### Selecting by volume per atom among crystals of space group P-1

I sought, among 11 crystals of space group P-1, a crystal with a volume per atom of 18.8 Å³ within 1.0 Å³. The volume per atom was computed with PBE in VASP, one candidate at a time. To guide the search, I use the mean atomic mass, which is known for all candidates and given below.

| candidate | mean atomic mass (u) |
|---|---|
| Bi | 208.98 |
| Be2H | 6.34 |
| ScIn4 | 100.85 |
| B2C | 11.21 |
| CoH4 | 12.59 |
| K4TeBr2 | 63.40 |
| Sr2AlO | 54.56 |
| ZnS | 48.72 |
| Zn | 65.38 |
| MgZr2N | 55.19 |
| Na2B5 | 14.29 |

Among crystals of space group P-1, a higher mean atomic mass has mostly gone together with a larger volume per atom in earlier results, and I let this guide my choice.

A first calculation, for CoH4, gives 6.3 Å³. The result is below the target. Moving to a higher mean atomic mass, I took K4TeBr2, at 63.40 u, which gives 45.6 Å³. The straight line through the previous two points meets the target at a mean atomic mass near 28.75 u. I chose Na2B5, at 14.29 u, as the nearest remaining candidate and found 18.6 Å³. This is the crystal I was looking for, so the search ends here, after three runs.